The question here was which of the 9 films with (10-10) faces reaches an ionisation energy of 5.7 eV to within 0.1 eV. I used PBEsol in GPAW with local orbitals and calculated the candidates one after the other. From earlier calculations, I already knew the band gap of each candidate. These values are listed here:

| candidate | crystal structure | film | band gap (eV) |
|---|---|---|---|
| BaCl2(10-10) | P-62m | 6.9 Å | 5.195 |
| SiC(10-10) | P6_3mc | 10.7 Å, H-capped | 2.532 |
| CdSe(10-10) | wurtzite | 14.9 Å | 1.040 |
| AgCl(10-10) | wurtzite | 10.9 Å | 1.491 |
| HgSe(10-10) | wurtzite | 7.5 Å | 0.595 |
| ZnO(10-10) | wurtzite | 14.0 Å | 0.798 |
| PtTe2(10-10) | CdI2 type | 3.5 Å | 0.434 |
| Sn3Te2Se(10-10) | P-3m1 | 7.6 Å | 0.416 |
| Pb6SeS5(10-10) | P-3m1 | 10.9 Å | 0.747 |

Earlier results for films with (10-10) faces show that those with a larger band gap mostly have a higher ionisation energy. I used this to guide my choice. For Pb6SeS5(10-10), the first candidate, I got an ionisation energy of 4.7 eV. Since the result was below the target, I moved to a larger band gap and tried AgCl(10-10) (1.491 eV), which gave 6.5 eV. A linear estimate from the last two results pointed to a band gap of about 1.160 eV. I picked CdSe(10-10), with 1.040 eV, as the closest remaining crystal and obtained 5.7 eV. That meets the target of 5.7 eV within the tolerance, so this is the crystal I wanted, found after three runs.